### Which biaxial strain in its plane gives the film height we want for Zr2TeSeS2 (single layer)

The question for this entry: at which biaxial strain in its plane does the film height of Zr2TeSeS2 (single layer) reach 3.08 Å, within 0.02 Å? We answer it with PET-MAD-S 1.6 calculations in UPET. Calculations can be done at 0, +1.5, +3 and +6 %, and at no other setting.

We start at 0 % and get 3.24 Å.
Because the first run already used an extreme setting and its value was too high, the search can only move in one direction. We tried +3 % next, which gives 3.13 Å.
Going further in the same direction, we run at +6 % and obtain 3.01 Å.
The search ends without a match. The target of 3.08 Å lies between the results for +3 % and +6 %, which are neighbouring settings, but neither result is within the tolerance. The closer one is +3 %, with 3.13 Å. A straight line between the two results reaches the target at about +4.2 %.

Below is the full list of runs, in the same order as they were made.

```
strain (%)  height (Å)
0                 3.24
3                 3.13
6                 3.01
```